The target is a maximum zone-centre phonon frequency without LO shift of 676.8 cm⁻¹, within 20.0 cm⁻¹. The candidates are 13 crystals of four elements. One candidate at a time is calculated with SevenNet-l3i5 in SevenNet. The following table shows the mean nearest-neighbour distance for each candidate. The values come from earlier calculations.

| candidate | structure | mean nearest-neighbour distance (Å) |
|---|---|---|
| WMoSi2Ge2 | Cm | 2.6620 |
| Ca4TeCI2 | C2/m | 2.7940 |
| GaCuSO | P3m1 | 2.1230 |
| LuFe6Si3Ge3 | P-6m2 | 2.4543 |
| Nb2Cr2CN | P4mm | 2.0645 |
| Ba2ZrTiO6 | Fm-3m | 2.2041 |
| GaCuSeS | Cc | 2.3395 |
| Ba2MnHgO4 | P4/mmm | 2.2766 |
| HfGe2SnO8 | Cmm2 | 1.9501 |
| RbRu2SbO6 | P4/mmm | 2.1297 |
| GaIn2As2P | Cm | 2.4929 |
| Ba2NbRuO6 | P4/mmm | 2.1882 |
| Al2SnPbO6 | I-42m | 2.0143 |

Earlier results for crystals of four elements show a trend. Those with a larger mean nearest-neighbour distance mostly have a lower maximum zone-centre phonon frequency without LO shift. This guides the choice of candidate.

1. The search starts with Al2SnPbO6. The result is 706.9 cm⁻¹.
2. This is above the target. The next candidate should have a larger mean nearest-neighbour distance. The choice is Nb2Cr2CN (2.0645 Å), which gives 669.9 cm⁻¹.

This is the crystal sought. The search stops after two runs.